**A screen of crystals that contain titanium by Debye temperature**

Our aim was to find a candidate among 17 crystals that contain titanium with a Debye temperature within 20.00 K of 307.84 K. The calculations were done one crystal at a time in MACE with MACE-MPA-0.

For every candidate the mean atomic mass is already known, and we list it here.

```
candidate	mean atomic mass (u)
TiTaSi2 (Pmc2_1)	71
TiNbP2 (Imm2)	51
TiMnAsP (P3m1)	52
ZrHfTiGeO8 (I-4)	43
HfTi2N3 (I4/mmm)	53
TiTaNb2Ru4 (Amm2)	102
Na2TiO3 (Immm)	24
ZrHfTiN3 (P3m1)	60
TiWN (P3m1)	82
TiAl2Mo3C2 (P3m1)	52
Ti3PdSi2Ge2 (Pm)	56
Ti3V3Al2C4 (P3m1)	33
Mg4TiSiO8 (F-43m)	22
TiNbRu4 (F-43m)	91
Ba2TiRuO6 (Fm-3m)	52
Ti2AlGaO6 (R3)	29
Ti4C3N (Pm-3m)	30
```

Our choice was guided by earlier results for crystals that contain titanium, where those with a higher mean atomic mass mostly have a lower Debye temperature.

1. The first candidate is Ti4C3N, and its Debye temperature comes out as 988.15 K.
2. The value is above the target, so we picked TiNbRu4, which has a higher mean atomic mass (91 u). Its result is 294.89 K.

This matches 307.84 K within the tolerance, so the search is over.